# Search among films that contain iodine for a given ionisation energy

Which of 11 films that contain iodine has an ionisation energy of 4.9 eV within 0.1 eV? Ionisation energy is calculated one candidate at a time with SCAN in VASP 6.6.1. Geometries come from a relaxation with PBEsol. The band gap of the candidates, from earlier calculations:

| candidate | crystal structure | film | band gap (eV) |
|---|---|---|---|
| InI(001) | Cmcm | 14.1 Å | 1.85 |
| Mg3H2I2Cl2(100) | – | 7 Å, I at the surface | 2.87 |
| Cs2ZrI6(111) | Fm-3m | 6.7 Å | 2.32 |
| CsI(110) | rock salt | 5.4 Å | 4.49 |
| LiIO3(10-10) | P6_3 | 18.7 Å | 3.84 |
| KIO3(010) | P2_1/m | 9.6 Å | 3.72 |
| KI(001) | rock salt | 7.0 Å | 4.77 |
| Mg2AsI(11-20) | P3m1 | 6.2 Å | 1.19 |
| Cd2P3I(001) | C2/c | 7.4 Å | 0.34 |
| Na4H2ICl(11-20) | – | 7 Å, I at the surface | 3.88 |
| CsI3(010) | Pnma | 13.6 Å | 2.11 |

In earlier results for films that contain iodine, band gaps and ionisation energies mostly rise together: a larger band gap usually means a higher ionisation energy. This guides the choice.

The first candidate, Cs2ZrI6(111), gives 6.0 eV. The value is above the target, so the next candidate has a smaller band gap. This is Cd2P3I(001) (0.34 eV), which gives 4.9 eV. Close enough to 4.9 eV, so this is the crystal sought.